**Search among crystals that contain cadmium by effective electron mass**

Which of 12 crystals that contain cadmium has an effective electron mass of 0.141 mₑ, within 0.010 mₑ, is determined by calculating the effective electron mass for one candidate at a time with PBE+D4 in VASP 6.6.1. Before these calculations, the structures were relaxed with PBE. Earlier calculations give the band gap of every candidate, as listed in the following table.

```
candidate   structure  band gap (eV)
MgZn2Cd3S6       P3m1          1.371
MgCdSeS          P3m1          1.204
Mg2Zn2CdO5         Cm          1.127
MgZnCd2O4          Pm          0.538
Zn4CdO5            Cm          0.322
CaZnCd2O4          Pm          0.727
Zn2CdHgS4        P3m1          0.652
Cd4B3SbO10         Cm          1.752
Mg3ZnCdO5          Cm          1.563
Mg4CdO5            Cm          1.872
Cd8Te6SeS        Pmm2          0.457
MgZn3CdO5          Cm          0.749
```

A trend is known from earlier results for crystals that contain cadmium: a larger band gap mostly goes with a larger effective electron mass. It is applied here to guide the choice.

The first candidate is CaZnCd2O4, with a calculated effective electron mass of 0.176 mₑ. A smaller band gap is sought because the last value is too high. The candidate MgZnCd2O4 (0.538 eV) is taken and gives 0.143 mₑ. This crystal is therefore the one sought, and the search ends after two runs.